Finding the thickness of a film with (110) faces at which LuS (rock salt) reaches a given mean nearest-neighbour distance

Using PBEsol in VASP, we search for the thickness of a film with (110) faces at which the mean nearest-neighbour distance of LuS (rock salt) lies within 0.001 Å of 2.615 Å. In this exercise the calculations can be carried out only at the settings 5.6, 7.5, 9.4 and 11.3 Å, so the answer must be chosen from among these values.

The first run, at 7.5 Å, gives 2.612 Å.

The value is below the target. Since one run alone does not show the direction, we try 11.3 Å next and obtain 2.615 Å. Since this is close enough to the target of 2.615 Å, no further runs are needed.